# Biaxial strain in the (010) plane and the volume per atom of CS2 (Cmce)

Calculations with HSE06+D3 in VASP were run to find the biaxial strain in the (010) plane that brings the volume per atom of CS2 (Cmce) to 29.929 Å³, within 0.060 Å³. Only the following settings are available for the runs: 0, +1.5, +3 and +4.5 %.

The search begins at 0 %, which gives 29.593 Å³. It is known that stretching a crystal usually gives it more volume. As the current value is too low, the next setting is +3 %, and it gives 30.365 Å³. According to a straight line through the last two runs, about +1.3 % should meet the target. The run at +1.5 %, the closest setting, gives 29.947 Å³. With this, the search is complete after three runs.